## Matching a wanted Debye temperature within a set of crystals that contain aluminium

Among 12 crystals that contain aluminium, one with a Debye temperature of 169.8 K, within 20.0 K, is sought. Calculations with SG4 in VASP 6.6.1 are run one candidate at a time. Earlier calculations report the volume per atom for all candidates. The values are collected in the following table.

```json
[
  {"candidate": "Al2CoRu (P4/mmm)", "volume per atom (Å³)": 12.300},
  {"candidate": "AlAgTe2 (P-4m2)", "volume per atom (Å³)": 29.793},
  {"candidate": "Mg2Al3GaO8 (R-3m)", "volume per atom (Å³)": 9.715},
  {"candidate": "Al4GaAs3P2 (I-4m2)", "volume per atom (Å³)": 21.699},
  {"candidate": "MgAl2O4 (spinel)", "volume per atom (Å³)": 9.473},
  {"candidate": "AlTlAsP (R3m)", "volume per atom (Å³)": 24.696},
  {"candidate": "AlCuTe2 (Pmn2_1)", "volume per atom (Å³)": 26.861},
  {"candidate": "AlIn3O4 (Amm2)", "volume per atom (Å³)": 16.733},
  {"candidate": "Al4GaAs3N2 (I-4m2)", "volume per atom (Å³)": 17.029},
  {"candidate": "Sc2AlGa (P4/mmm)", "volume per atom (Å³)": 18.547},
  {"candidate": "Al2RhRu (P4/mmm)", "volume per atom (Å³)": 13.129},
  {"candidate": "MgAlGaO4 (Imma)", "volume per atom (Å³)": 9.956}
]
```

For crystals that contain aluminium, earlier results link the volume per atom and the Debye temperature. A larger volume per atom mostly means a lower Debye temperature. The choice of candidates follows this rule.

1. AlCuTe2 is the first candidate. It gives 226.7 K.
2. This is too high, so the next candidate has a larger volume per atom: AlAgTe2, with 29.793 Å³. It gives 180.8 K.

This crystal meets the target. The search took two runs.